Selecting from crystals that contain potassium a crystal of given longitudinal speed of sound

Which of 14 crystals that contain potassium attains a longitudinal speed of sound of 4.40 km/s, within a tolerance of 0.10 km/s? Candidates are calculated in turn, at the PBEsol level in VASP.

The mean atomic mass is already known for every candidate and is listed in the following table.

| candidate | structure | mean atomic mass (u) |
|---|---|---|
| K2MgH4 | I4/mmm | 15.22 |
| K2BrF | P4/mmm | 44.27 |
| K4ICl3 | Pm-3m | 48.71 |
| KBr | rock salt | 59.50 |
| K2ZnCdP2 | P-6m2 | 52.99 |
| KYO2 | R-3m | 40.00 |
| KAlSi | half-Heusler | 31.39 |
| KHgSb | P6_3/mmc | 120.48 |
| CsKMgSe2 | P-4m2 | 70.85 |
| K4ClF3 | Pm-3m | 31.10 |
| K3Mo2ClO7 | P6_3/mmc | 35.13 |
| K3NaMg4Sb4 | I4mm | 60.38 |
| K2BaS2 | P-3m1 | 55.93 |
| KSnAs | P6_3mc | 77.58 |

Among crystals that contain potassium, a higher mean atomic mass has generally gone together with a lower longitudinal speed of sound in earlier results. The search makes use of this.

The calculation for KAlSi, the first candidate, yields 5.25 km/s. Being too high, the result points towards a higher mean atomic mass. The choice falls on K2ZnCdP2 (52.99 u), which gives 4.49 km/s. As the value lies within the tolerance of the target, this crystal is the one sought, found after two runs.